Search over pressure for a chosen lattice parameter c of TaAlO4 (P-4m2)

The question here is which pressure brings the lattice parameter c of TaAlO4 (P-4m2) to 5.0971 Å, within 0.0040 Å. I ran PBEsol in VASP to find it. The available runs cover 0, 1.5, 3, 4.5 and 6 GPa and nothing in between.

I start at 0 GPa and get 5.1079 Å. At this point the value was too high, and it is known that pressure usually shortens the lattice parameters. Following that, I tried 1.5 GPa, which gave 5.0878 Å. No available setting hits the target of 5.0971 Å within the tolerance. It lies between the results of 0 GPa and 1.5 GPa, which are next to each other. Of these two, 1.5 GPa comes closest, giving 5.0878 Å. By a straight line between them, the target would be reached at about 0.8 GPa.